The aim was to find the share of O replaced by N at which the gap between filled and empty levels of ZnSiO3 (Imm2) reached 0.1 eV, within 0.1 eV. Calculations with LDA in VASP were used to answer this. These calculations started from structures that had already been relaxed with r2SCAN. The set of settings at which runs could be made was restricted to 0, 5.56, 8.33 and 16.67 %.

At 0 %, the first run gave 2.6 eV. A value that was too high came from the first run, which had used the setting at the end of the range. The search therefore continued with 8.33 % on the only side left, and this run gave 0.3 eV. Since the last step had not gone far enough, the next run went on to 16.67 %. It gave 0.0 eV. This was within the tolerance of the target, and the search ended after three runs. An interpolation between the runs placed the exact value of 0.1 eV at about 13.89 %.